The question is which of 13 crystals of space group Cm has a band gap of 0.818 eV, within 0.100 eV. The band gap was calculated for one candidate at a time, with PBEsol in VASP.

The table below gives the formation energy of the candidates, taken from earlier calculations.

```
candidate      formation energy (eV/atom)
Ba2CuAgO3                         -1.6464
Li4Nb4SO7                         -2.3239
La4LuYO9                          -3.5241
GeSnC3                             1.0134
Hg4Sn2Te3Se3                      -0.1991
Sn4Te3S5                          -0.2804
CrW3O12                           -2.0288
Zr2WMo3N6                         -0.9224
YAl3Ga2N6                         -1.1242
In2PN                              0.0320
ZnCd3Hg4Te8                       -0.2507
Al4In2SbAs3P2                     -0.3097
HfTiW2N4O4                        -1.7140
```

Earlier results for crystals of space group Cm show that those with a higher formation energy mostly have a smaller band gap, and this is used to guide the choice of candidates.

For the first candidate, Sn4Te3S5, the band gap comes out as 0.000 eV. The value is too low. Moving to a lower formation energy, the next candidate was YAl3Ga2N6, with -1.1242 eV/atom, and it gave 2.409 eV. Draw a straight line through the last two points. It reaches the target at a formation energy of roughly -0.5669 eV/atom. Al4In2SbAs3P2, at -0.3097 eV/atom, is the closest match left. It gives 0.762 eV. This is the crystal in question, and the search ends after three runs.